**Search for a target density of states near the Fermi level among crystals that contain tellurium**

Among 11 crystals that contain tellurium, the one with a density of states near the Fermi level of 0.15 states/eV per atom, within 0.02 states/eV per atom, is sought. Candidates are calculated one after another with LDA (VWN), using FLEUR. The crystal structures were relaxed beforehand with PBE, a different method from the one used for these values.

Known values of the mean atomic mass for all candidates are given in the table.

\begin{tabular}{lrr}
\hline
candidate & structure & mean atomic mass (u) \\
\hline
Cd2TeSe & P-6m2 & 107.8 \\
YCuTeO & P3m1 & 74.0 \\
LaTe & rock salt & 133.3 \\
Cd2SnTeSe2 & P3m1 & 104.8 \\
InTe & rock salt & 121.2 \\
Cd2TeSe & P4/mmm & 107.8 \\
YAuTeO & P3m1 & 107.4 \\
InCuTe2 & C2/m & 108.4 \\
YAgTeO & P3m1 & 85.1 \\
NdTe & rock salt & 135.9 \\
Cd3TeC & Pmmm & 95.4 \\
\hline
\end{tabular}

Among crystals that contain tellurium, earlier calculations indicate that those with a higher mean atomic mass generally also have a higher density of states near the Fermi level, and the selection was made on this basis.

Starting with Cd2TeSe (P-6m2), the calculated value is 0.18 states/eV per atom.

To lower the result, a candidate with a lower mean atomic mass is selected: YAuTeO (107.4 u), giving 0.32 states/eV per atom.

The result for YAuTeO moved away from the target, contrary to the rule of thumb, so the mean atomic mass does not alone determine the outcome. The search continues. Since the result is too high, Cd2SnTeSe2 is chosen next for its lower mean atomic mass of 104.8 u. Its calculated value is 0.14 states/eV per atom.

As the result lies within the tolerance, the search ended with this crystal.